This search looks for the share of Zn replaced by Mg at which the maximum zone-centre vibration frequency of ZnO (P4_2/mnm) comes to 580.05 cm⁻¹, within 3.00 cm⁻¹. Each run uses PBE in VASP. Only the values 0, 25, 50, 75 and 100 % can be sampled in the calculations.

At 0 %, the first run gives 549.98 cm⁻¹. Run one used the outermost setting, and the value came out too low. The remaining settings are all on one side. The search moved to 25 %. This run gave 560.14 cm⁻¹. The last two runs, joined by a straight line, point to about 74 %. At 75 %, the nearest available setting, the result is 585.06 cm⁻¹. The runs at 25 % and 75 % lie on either side of the target. The next setting, 50 %, lies between them and gives 571.58 cm⁻¹. The results for 50 % and 75 % lie on either side of the target of 580.05 cm⁻¹. These settings are neighbours. Neither is within the tolerance, so no setting fits. The nearest result is 585.06 cm⁻¹, from 75 %. Between the two, a straight line reaches the target at about 66 %.